Among 8 crystals that contain aluminium, one with a formation energy of -0.7928 eV/atom ± 0.1000 eV/atom is to be found. r2SCAN+rVV10 calculations in the unnamed plane-wave code are made for one candidate at a time. From earlier calculations, the following values of volume per atom are available for the candidates:

| candidate | structure | volume per atom (Å³) |
|---|---|---|
| Al3NiCuRh | Amm2 | 13.0 |
| Ca4TaNbAl2O12 | I4/mmm | 11.5 |
| BaHfAl2O6 | R32 | 10.7 |
| Al3Co2 | P-3m1 | 13.3 |
| TiAlCuPt | F-43m | 14.2 |
| AlPbTe3 | P-31m | 31.5 |
| CaHfAl2O6 | P4/mmm | 9.6 |
| Al3As2P | P3m1 | 21.9 |

Earlier results for crystals that contain aluminium show that those with a larger volume per atom mostly have a higher formation energy. This was used to guide the choice of candidates.

For Al3As2P, the first candidate, a formation energy of -0.6430 eV/atom is calculated. The result is above the target. TiAlCuPt, whose volume per atom is smaller (14.2 Å³), is calculated next, and -0.7655 eV/atom is obtained. The search is complete at this point. The crystal sought is this one, found after two runs.